# A target net spin moment per atom among films with (001) faces that contain cobalt

We ask which of 10 films with (001) faces that contain cobalt has a net spin moment per atom of 1.69 μB, within 0.04 μB. We compute the net spin moment per atom for one candidate at a time with WC in FLEUR MaX-R8.1. All structures had been relaxed with PBEsol before these calculations. Previous calculations provide the density of states near the Fermi level for all candidates. The table below collects them.

| candidate | crystal structure | film | DOS within 0.2 eV of the Fermi level (states/eV per atom) |
|---|---|---|---|
| Co3Ni2(001) | C2/m | 11.6 Å | 1.18 |
| Co2Rh(001) | – | 12 Å, Co at the surface | 1.48 |
| CoAg(001) | – | 8 Å, Co at the surface | 1.68 |
| FeCo2(001) | – | 8 Å, Fe at the surface | 1.05 |
| FeCo4Ru(001) | – | 8 Å, Ru at the surface | 1.16 |
| Co4Rh3Ru2(001) | – | 12 Å, Ru at the surface | 1.48 |
| Fe2Co4Rh3(001) | – | 12 Å, Fe at the surface | 1.59 |
| Fe4Co(001) | I4/mmm | 21.1 Å | 0.97 |
| Co(001) | fcc | 10.4 Å | 1.13 |
| Co4Pt2Rh3(001) | – | 12 Å, Pt at the surface | 1.47 |

Among films with (001) faces that contain cobalt, those with a higher density of states near the Fermi level mostly have a smaller net spin moment per atom, according to earlier results. The search uses this trend.

We start with FeCo4Ru(001), which gives 1.45 μB.

The result is too low. We therefore pick a crystal with a lower density of states near the Fermi level: FeCo2(001), at 1.05 states/eV per atom. It gives 1.93 μB.

By a linear estimate, the target corresponds to a density of states near the Fermi level of about 1.10 states/eV per atom. Co(001), at 1.13 states/eV per atom, is the nearest remaining choice. It yields 1.68 μB.

The search is complete after three runs, as this crystal meets the target within the tolerance.